The question for ZrSiC2 (R3m) is which pressure puts its mean nearest-neighbour distance at 1.94 Å, allowing 0.01 Å either way. We find out with LDA calculations in Quantum ESPRESSO. Calculations were possible only at 0, 5, 10 and 20 GPa.

Starting with 0 GPa, we get 1.96 Å.

The value so far is too high. Since pressure usually brings the atoms closer together, the next setting should lie on the side that corrects this, so we try 10 GPa, which gives 1.92 Å.

Going by a straight line through the last two runs, the target lies at about 5.0 GPa. So the next run is at 5 GPa, the nearest possible setting, which gives 1.94 Å.

With this result inside the tolerance, we can stop the search.